**ScGa2In3N6 (C2/m): finding the strain along [001] under uniaxial stress that gives the wanted band gap**

The task: find the strain along [001] under uniaxial stress at which ScGa2In3N6 (C2/m) has a band gap of 0.91 eV, within 0.01 eV. We use PBEsol in VASP for each run. Pick from 0, +1, +2 and +3 %. Those are the only settings we can run.

The first run, at 0 %, gives 1.08 eV. Since the first setting was at the end of the list and gave a value that is too high, the remaining settings all lie on one side. We take +1 %. The result is 1.03 eV. A straight line through the last two runs reaches the target at about +3.4 %. The nearest available setting is +3 %. It gives 0.92 eV. That falls within the tolerance. We are done after three runs.

The table below lists all of these runs, in the order they were made.

| strain (%) | band gap (eV) |
|---|---|
| 0 | 1.08 |
| 1 | 1.03 |
| 3 | 0.92 |